## Searching crystals of space group P4_2/mnm for a target bulk modulus

We search 9 crystals of space group P4_2/mnm for one with a bulk modulus of 187 GPa, within 7 GPa, and calculate each candidate in turn with PBEsol in Quantum ESPRESSO.

Earlier calculations give the volume per atom for every candidate, as the following table shows.

```
candidate  volume per atom (Å³)
SnO2                       12.2
CdO                        17.0
SiO2                        7.9
TiO2                       10.3
InP                        26.7
Ge                         25.9
MgP2O6                      8.0
MgS                        23.5
BeO                         7.1
```

Earlier results for crystals of space group P4_2/mnm suggest a rule of thumb. If the volume per atom is larger, the bulk modulus is mostly lower, and this steers the search. Our first calculation, for MgP2O6, yields 237 GPa. Too high, so we pick SnO2, with a larger volume per atom of 12.2 Å³, and get 191 GPa. The search therefore ends with this crystal as the one we are looking for.